At which biaxial strain in the (001) plane would the mean nearest-neighbour distance of InCuSe2 (I-42d) come to 2.5063 Å, within 0.0010 Å? This was determined by PBE calculations in GPAW. The set of settings at which runs could be made was restricted to -1, 0, +1 and +2 %.

Starting at 0 %, the calculated value was 2.5000 Å. The run left the value too low. As stretching a crystal usually moves its atoms apart, the setting was moved to +1 %, and the result was 2.5063 Å. The tolerance was met at this point, and the search ended.